Which of 9 crystals of space group I-4m2 has a bulk modulus of 76.55 GPa, within 1.00 GPa? We calculate the bulk modulus with PET-OMAD-S in UPET 0.3.1, one candidate after another. Previous calculations already determine the mean nearest-neighbour distance for every candidate, which the table summarises.

```
candidate   mean nearest-neighbour distance (Å)
AlGa2In2P5                                2.420
AlIn2SbP2                                 2.523
In7SbAs6                                  2.655
Si2Ge3Sn                                  2.450
Ga3Sb2As                                  2.564
Si5Sn                                     2.403
Si7Sn3                                    2.461
Al2GaP2N                                  2.155
Al2InSb3                                  2.694
```

The choice follows a trend from earlier results for crystals of space group I-4m2: where the mean nearest-neighbour distance is larger, the bulk modulus is mostly lower.

1. The first candidate is In7SbAs6, and its bulk modulus comes out as 50.39 GPa.
2. This is too low, so we turn to a crystal with a smaller mean nearest-neighbour distance: AlGa2In2P5, with 2.420 Å, which gives 73.27 GPa.
3. A straight line through the last two results crosses the target at a mean nearest-neighbour distance near 2.386 Å. We therefore calculate Si5Sn, whose mean nearest-neighbour distance of 2.403 Å is closest, and get 76.44 GPa.

The result matches the target within the tolerance, which identifies this crystal as the one sought.